For ScAl2InN4 (P3m1) we ask which pressure gives a band gap of 2.78 eV within 0.01 eV. The answer comes from a series of HSE06 calculations carried out in the unnamed code. Before these calculations, the structures had been relaxed with PBE, which is not the method used for the values here. We can only run the calculation at the following settings: 0, 3, 6 and 9 GPa.

We start at 0 GPa and obtain 2.68 eV. With the first run at one end of the range giving too low a value, the search can only continue toward the other end. The next step is 3 GPa, which yields 2.73 eV. A linear estimate from the last two runs puts the target near 6.0 GPa. We run at 6 GPa, the closest available setting, and get 2.78 eV. With this, we are within the tolerance of the target, and no further runs are needed.